The question is which biaxial strain in the (0001) plane brings the minimum direct gap of Si5SnC6 (P3m1) to 2.7 eV, within 0.1 eV. It is answered with GLLB-SC in GPAW. The crystal structures were relaxed with PBE before these calculations. Values are available at -2.4, -1.2, 0, +1.2 and +2.4 %. Other settings have no entries.

We start at +1.2 %. This gives 3.5 eV. Too high. A single run gives no direction, so we try +2.4 %. The result is 3.6 eV. The last step led away from the target. We turn back and run at -1.2 %. This gives 3.0 eV. Drawing a straight line through the last two results puts the target near -3.0 %. The closest setting we can use is -2.4 %. The result is 2.6 eV. That is within the tolerance. In total the search took four runs.